The question is which of 9 films with (11-20) faces has an ionisation energy within 0.1 eV of 6.0 eV. PBE calculations in Quantum ESPRESSO are done for one candidate at a time. For each candidate, the band gap is already known from earlier calculations and is shown in the table.

| candidate | crystal structure | film | band gap (eV) |
|---|---|---|---|
| GaInAsN(11-20) | R3m | 3.8 Å | 1.6 |
| ZnSiN2(11-20) | R3m | 6.1 Å | 1.4 |
| ZnCdSeS(11-20) | P3m1 | 6.2 Å | 2.0 |
| Al3GaSb3As(11-20) | R3m | 10.8 Å | 0.6 |
| AlAgO2(11-20) | R-3m | 7.3 Å | 1.4 |
| GaInP2(11-20) | R3m | 4.1 Å | 1.9 |
| Hf2SN2(11-20) | P6_3/mmc | 5.4 Å | 1.4 |
| Al3Ga2AsP4(11-20) | R3m | 7.9 Å | 1.3 |
| Pb3Se2S(11-20) | P-3m1 | 8.7 Å | 1.3 |

For films with (11-20) faces, earlier results indicate that the ionisation energy is mostly higher when the band gap is larger. This rule guided the next choice.

The first calculation is for Al3GaSb3As(11-20) and gives 4.8 eV.

Because the result is too low, GaInAsN(11-20) is calculated next, as its band gap of 1.6 eV is larger. It gives 5.4 eV.

Too low a value calls for a larger band gap. The next candidate, ZnCdSeS(11-20) with 2.0 eV, gives 6.0 eV.

The search ends here, as this crystal fits the target. In total, three runs were made.